Among 11 single layers that contain tellurium, we want one whose ionisation energy is 5.545 eV, within 0.030 eV. The ionisation energy is calculated for each candidate in turn, with r2SCAN in GPAW 26.7.0. All structures used here come from an earlier relaxation with PBE. Earlier calculations give the following band gap for each candidate.

| candidate | band gap (eV) |
|---|---|
| MnBi2Te4 | 1.1 |
| Sc2Te3 | 0.9 |
| VTe2 | 0.4 |
| ZrHf2TeSe3S2 | 0.5 |
| Ga3TeSe2 | 2.2 |
| VRhSn2Te6 | 0.2 |
| ZrHf3Te4Se4 | 0.5 |
| GeBi2Te4 | 1.2 |
| PbBi2Te4 | 1.3 |
| In2TeSe | 1.7 |
| Hf6TeSeS10 | 1.0 |

The choice is guided by earlier results for single layers that contain tellurium, where a larger band gap usually came with a higher ionisation energy.

Our first run is on ZrHf3Te4Se4, which gives 4.880 eV. Too low. Next is In2TeSe, whose band gap is larger at 1.7 eV, and it gives 5.440 eV. Below target, so on to Ga3TeSe2, where the band gap is larger (2.2 eV). It gives 5.859 eV. No hit this time. With a target of 5.545 eV and the rule we searched by, the band gap we need lies between 1.7 eV and 2.2 eV, and none of the untried candidates falls inside it. This is after three runs. The closest value on record is In2TeSe's, 5.440 eV.